We search 11 crystals of space group Pna2_1 that contain nitrogen for a band gap of 1.777 eV within 0.100 eV, running PBEsol in VASP for one candidate after another. The table lists the volume per atom of each candidate, taken from earlier calculations.

| candidate | volume per atom (Å³) |
|---|---|
| ScGaN2 | 12.66 |
| MnSiN2 | 10.40 |
| MgSnN2 | 13.92 |
| GaInN2 | 13.26 |
| MgSiN2 | 10.66 |
| ScInN2 | 14.79 |
| CdN2 | 11.93 |
| ZnSiN2 | 10.28 |
| ScBN2 | 9.04 |
| ZnSnN2 | 13.41 |
| BeSiN2 | 8.35 |

Previous results for crystals of space group Pna2_1 that contain nitrogen show volume per atom and band gap moving in opposite directions in most cases, with a larger volume per atom usually paired with a smaller band gap. This guides the selection.

First, GaInN2 is calculated, giving a band gap of 0.620 eV. The result is below the target. We move to a smaller volume per atom and try CdN2 (11.93 Å³), which gives 0.714 eV. The value falls short. MnSiN2, with a smaller volume per atom of 10.40 Å³, is tried next and gives 1.321 eV. A linear estimate from the last two results points to a volume per atom near 9.25 Å³. The closest remaining candidate is ScBN2, at 9.04 Å³, with a result of 1.802 eV. The search therefore ends here, with this crystal as the one sought.